I want to find the pressure at which CrInFeCu (P4mm) has a maximum atomic spin moment of 2.524 μB, within 0.020 μB. For this I use PBEsol in VASP 6.6.1. Runs are possible at 0, 2, 4 and 8 GPa, and at no other settings.

I begin at 2 GPa, which gives 2.653 μB.
That is too high, and a single run does not tell me which way to go, so I try 8 GPa next. This gives 2.462 μB.
The target lies between the results at 2 GPa and 8 GPa, so I try 4 GPa, which lies between the two. It gives 2.583 μB.
I end the search without a match. Settings 4 GPa and 8 GPa bracket 2.524 μB, yet both miss it by more than the tolerance. I report 4 GPa, the closer one, with 2.583 μB, and note that linear interpolation puts the target near 6.0 GPa.

All the runs I went through are set out below in the order in which they were done.

| pressure (GPa) | max. spin moment of an atom (μB) |
|---|---|
| 2 | 2.653 |
| 8 | 2.462 |
| 4 | 2.583 |